Screening crystals that contain mercury for a target density

Which of these 13 crystals that contain mercury has a density of 6.356 g/cm³, within 0.300 g/cm³? We calculate the density one candidate at a time, using PET-OMAD-S in UPET 0.3.1.

The search starts from the known mean atomic mass of each crystal, listed here.

| candidate | structure | mean atomic mass (u) |
|---|---|---|
| Zn2Cd3HgS6 | Cm | 71.7 |
| Hg8SeS7 | P3m1 | 119.3 |
| ZnHg | WC type | 133.0 |
| HgAl2Se4 | I-4 | 81.5 |
| MgZn4HgSe2S4 | Cm | 64.4 |
| ZnCd2HgSe2S2 | R3m | 89.1 |
| HfGaHg | P-6m2 | 149.6 |
| MgHgTe2 | I-42d | 120.0 |
| NaSc2HgTe4 | P4/mmm | 103.0 |
| Ag3Hg | Cu3Au type | 131.1 |
| MgZnHg3Te5 | Imm2 | 132.9 |
| Zn2CdHgS4 | P3m1 | 71.5 |
| Cu2HgSiSe4 | I-42m | 84.0 |

In earlier results for crystals that contain mercury, mean atomic mass and density mostly rise together. A higher mean atomic mass points to a higher density. The next candidate is picked on that basis.

1. Run 1 is Zn2CdHgS4. The density comes out at 5.394 g/cm³.
2. The result is below target. We move to a higher mean atomic mass and pick HgAl2Se4 (81.5 u). Result: 5.350 g/cm³.
3. HgAl2Se4 breaks the rule of thumb. Its result is further from the target, so the mean atomic mass alone is not enough. The search continues. Since the result is too low, we look for a higher mean atomic mass. ZnCd2HgSe2S2 has 89.1 u. Its result is 5.899 g/cm³.
4. Linear estimate from the last two results: mean atomic mass near 95.4 u. Closest remaining candidate: NaSc2HgTe4, at 103.0 u. Result: 6.470 g/cm³.

This crystal fits the target 6.356 g/cm³. The search ends here, after four runs.